## Choosing the strain along [001] under uniaxial stress that gives GaAlN2 (P-4m2) a wanted minimum direct gap

We look for the strain along [001] under uniaxial stress at which GaAlN2 (P-4m2) has a minimum direct gap of 4.175 eV. A deviation of up to 0.010 eV is accepted. The calculations use G0W0@PBE in VASP. The geometries come from an earlier relaxation with PBE, a separate method. The available settings are limited to -3, -1.5, 0, +1.5 and +3 %.

The first setting tried is +3 %. The calculation gives 3.945 eV. The first run was made at a setting at one end of the range, and its value was too low, so only settings on one side remain. The next run therefore uses +1.5 %, which gives 4.029 eV.

A straight line through the two latest runs suggests about -1.1 %. The run is made at -1.5 %, the closest available setting. It gives 4.157 eV. The last step helped but did not go far enough. The next run, at -3 %, goes further. It gives 4.181 eV. The result lies within the tolerance. The search took four runs in total.

The table below lists all runs described above, in the order in which they were made.

```
strain (%)  minimum direct gap (eV)
3                             3.945
1.5                           4.029
-1.5                          4.157
-3                            4.181
```